**Finding the biaxial strain in the (0001) plane that gives Fe3Ni3Pt (R3m) a chosen density of states near the Fermi level**

For Fe3Ni3Pt (R3m), we search for the biaxial strain in the (0001) plane that brings the density of states near the Fermi level to 0.92 states/eV per atom, accepting any result within 0.01 states/eV per atom. All runs use PBE in VASP 6.6.1. Runs are available at -2.4, -1.2, 0, +1.2 and +2.4 % and at no other settings.

At 0 %, the starting point, the calculation yields 0.97 states/eV per atom. This is too high. With a single run we cannot tell which direction to move, so a second run is made at +2.4 %. It gives 1.07 states/eV per atom. Fitting a straight line through the last two runs, we expect the target near -1.2 %. The closest setting available is -1.2 %, and there the result is 0.92 states/eV per atom. That is within the tolerance, and the search stops here, after three runs in total.